# Which pressure gives Al5GaAs6 (Pmm2) the wanted lattice parameter a

The task was to set the pressure so that Al5GaAs6 (Pmm2) had a lattice parameter a of 3.953 Å, within 0.002 Å. Calculations with GFN1-xTB in tblite answered it. We could run the calculations at 0, 0.5, 1 and 2 GPa and at no other settings.

First we tried 2 GPa. That gave 3.935 Å. Pressure usually shortens the lattice parameters. The value so far was too low, so this fixed the side to search. We ran 0.5 GPa and obtained 3.962 Å. We drew a straight line through the last two results. It hit the target near 1.00 GPa. We ran the closest setting, 1 GPa, and got 3.953 Å. The target of 3.953 Å was met at 1 GPa, with 3.953 Å. That took three runs.